**Candidates for a target minimum direct gap among crystals of space group P3m1**

Target: a minimum direct gap of 0.879 eV, within 0.100 eV, among 15 crystals of space group P3m1. Each candidate is calculated separately with PBE in SIESTA.

Values of the formation energy from earlier calculations are given for each candidate in the table below.

| candidate | formation energy (eV/atom) |
|---|---|
| Si5GeC6 | −0.1153 |
| BeSiN2 | −1.1569 |
| LuScO3 | −3.5141 |
| MgZnGe2O4 | −1.3661 |
| YGaN2 | −0.9997 |
| Cd5PbSe6 | −0.5728 |
| MgZnGeO3 | −1.5793 |
| CdHgSeS | −0.5240 |
| YScInN3 | −1.2750 |
| Al5GaN6 | −1.3739 |
| ScB5N6 | −1.0829 |
| Mg3ZnHg2Te6 | −0.5582 |
| BaBeS2 | −1.0005 |
| ZnSnTeSe | −0.3125 |
| ScB3N4 | −0.9859 |

Earlier results for crystals of space group P3m1 show that those with a higher formation energy mostly have a smaller minimum direct gap. This guides the choice of candidates.

1. Starting with MgZnGeO3 gives 1.343 eV.
2. The result is too high. YScInN3, with a higher formation energy of −1.2750 eV/atom, follows and gives 2.049 eV.
3. The rule fails for YScInN3, whose result is further from the target. The formation energy is not all that counts. Since the result exceeds the target, the search turns to CdHgSeS, whose formation energy is higher, at −0.5240 eV/atom. Its result is 0.147 eV.
4. By a linear estimate, the target corresponds to a formation energy of roughly −0.8130 eV/atom. Of those left, ScB3N4, at −0.9859 eV/atom, is the closest and yields 1.922 eV.
5. From the last two results, a linear estimate places the target at a formation energy of about −0.7145 eV/atom. The candidate nearest to this is Cd5PbSe6, with a formation energy of −0.5728 eV/atom. It gives 0.926 eV.

With a deviation from 0.879 eV inside the tolerance, this crystal is the one sought.